The question is at which biaxial strain in the (0001) plane the mean nearest-neighbour distance of Ga2Ge2Te5 (P-3m1) reaches 2.816 Å, within 0.003 Å. Calculations with rev-vdW-DF2 in VASP answer it. Runs are available only at the following settings: -2.4, -1.2, 0, +1.2 and +2.4 %.

The search starts at +2.4 %. The value there is 2.871 Å.

It is known that stretching a crystal usually moves its atoms apart. The value reached so far is too high. The next run therefore uses +1.2 %. Its result is 2.855 Å.

By a linear estimate, the target lies near -1.7 %. The next run uses -1.2 %, which is nearest. It gives 2.828 Å.

A straight line through the two latest points reaches the target at roughly -2.3 %. The setting -2.4 % comes closest. The run there gives 2.815 Å.

This value counts as a match for the target of 2.816 Å. The search ends here.